# Dependence of the density of Zn2NCl (R3m) on biaxial strain in the (0001) plane

For Zn2NCl (R3m), the biaxial strain in the (0001) plane is sought at which the density comes to 4.581 g/cm³, with a tolerance of 0.010 g/cm³. The runs are PBE+D3(BJ) calculations performed in VASP. Within the present scheme, calculations are possible exclusively at -2, -1, 0, +1 and +2 %.

Starting at -2 %, the calculation returns 4.646 g/cm³.

The current value is too high. It is known that stretching a crystal usually lowers its density. The search therefore moves to -1 %, which yields 4.576 g/cm³.

The result is within the tolerance, so the search is complete after two runs.

The setting at which the value would be exactly 4.581 g/cm³ is estimated by interpolation as about -1.07 %.